Setting the density of ZnCd2SeS2 (P3m1) by varying the biaxial strain in the (0001) plane

The aim is a density of 4.62 g/cm³ for ZnCd2SeS2 (P3m1), within 0.01 g/cm³. The biaxial strain in the (0001) plane required is searched for with SevenNet-0 in SevenNet 0.13.0. Calculations are available for 0, +0.75, +1.5 and +2.25 % only.

The first calculation, at +1.5 %, results in 4.66 g/cm³. So far the value is too high. +2.25 % is tried next, since stretching a crystal usually lowers its density. It gives 4.62 g/cm³. With this, the tolerance is satisfied. In total, two runs were made.